What pressure puts the Fermi velocity of ErGa3 (Cu3Au type) at 1.24 ×10⁵ m/s? Within 0.01 ×10⁵ m/s is good enough. We try settings one by one with PBEsol in the unnamed plane-wave code. The choices are 0, 5, 10 and 15 GPa. Those are the only settings we can run.

We start at 15 GPa. That gives 1.22 ×10⁵ m/s. Too low at the extreme setting. So we can drop that end and look only the other way. 5 GPa is next. The result is 1.28 ×10⁵ m/s.

A linear estimate from the last two runs says about 11.7 GPa. Closest available is 10 GPa. It gives 1.24 ×10⁵ m/s. This one is within the tolerance. So we are finished. It took three runs.